## Target bulk modulus among crystals that contain nitrogen

Calculations with PET-MAD-S 1.6+D3(BJ) in UPET 0.3.1 were made, one candidate at a time, to find which of 15 crystals that contain nitrogen had a bulk modulus of 227.42 GPa within 8.00 GPa. Each candidate's volume per atom, known from previous calculations, is shown in the table below.

```
candidate  structure  volume per atom (Å³)
Ga3In2N5          C2                  12.8
YSc2Al2N5       C2/m                  10.7
MoSiN2F4        Amm2                  14.2
AlB5PN5           Cm                  11.6
ScAl3B2N6         P1                   9.1
Sn3N4         P6_3/m                  16.6
ZnGeN2          R-3m                   9.4
AlGa4N5          R3m                  11.1
HgH4C3I2N        P-1                  17.7
Al2GaBN4       I-42m                   9.2
YAlN2           R-3m                  11.2
YSc2InN4        R-3m                  12.3
ZnSiN2          P3m1                  10.3
ScB7N8            Cm                   9.4
Y6ScAlN8        C2/m                  13.4
```

Previous results for crystals that contain nitrogen indicated that the bulk modulus mostly fell as the volume per atom rose, those with a larger volume per atom having a lower bulk modulus. The search followed this.

1. The first candidate was YAlN2, with a bulk modulus of 191.82 GPa.
2. The value was below the target. A smaller volume per atom was needed, and ZnGeN2, at 9.4 Å³, gave 225.50 GPa.

The crystal sought had been found, after two runs.